## Screening crystals of space group P4/nmm for a target density

To find which of 12 crystals of space group P4/nmm has a density of 8.55 g/cm³ within 0.20 g/cm³, candidates are calculated one at a time with PBE in VASP. The mean atomic mass of each candidate is already known and is listed below:

```
candidate  mean atomic mass (u)
NaH                        12.0
ScGaS                      48.9
Sn2PbO3                    82.1
Nb5N                       79.8
BeSnC                      46.6
Sn2Te                     121.7
AlAu2                     140.3
NbSb                      107.3
BiTe                      168.3
In2Te2O                   100.2
BiClO                      86.8
Sr2P                       68.7
```

The choice is guided by a trend seen in earlier results for crystals of space group P4/nmm: those with a higher mean atomic mass mostly show a higher density.

The first candidate is Sn2PbO3, with a density of 6.85 g/cm³. The value falls short of the target. Next is NbSb, which has a higher mean atomic mass (107.3 u), and it gives 8.52 g/cm³. This is the crystal the search was looking for, found after two runs.